Using GFN1-xTB in tblite, I searched for the biaxial strain in the (0001) plane at which the calculated volume per atom of BP (wurtzite) equals 12.18 Å³ to within 0.04 Å³. Calculations can be carried out only at the following settings: -2, -1, 0, +1 and +2 %.

My first run used −1 % and gave a value of 11.77 Å³. It is known that stretching a crystal usually gives it more volume. As my value so far was too low, I moved to 0 %, where the calculation gave 11.98 Å³. A linear estimate from the last two runs places the target near +1.0 %. I therefore ran at +1 %, the closest setting available, and obtained 12.20 Å³. With this value inside the tolerance, I stopped the search after three runs in total.